**Adjusting pressure to reach a target Fermi velocity in V3Ag (Cu3Au type)**

The question is at which pressure the Fermi velocity of V3Ag (Cu3Au type) reaches 2.534 ×10⁵ m/s, within 0.006 ×10⁵ m/s. We answer it with PBEsol calculations in VASP 6.6.1. Only the settings 0, 2.5, 5 and 7.5 GPa can be used here, so any value in between has to be judged from these runs.

Starting at 0 GPa, we obtain 2.423 ×10⁵ m/s. We began at the edge of the range of settings, and the value fell short. The search can only continue on the remaining side, and the next candidate is 2.5 GPa, giving 2.461 ×10⁵ m/s. A linear estimate from the last two runs puts the target near 7.3 GPa. We run at 7.5 GPa, the closest available setting, and get 2.537 ×10⁵ m/s. That result is close enough to the target, and the search ends.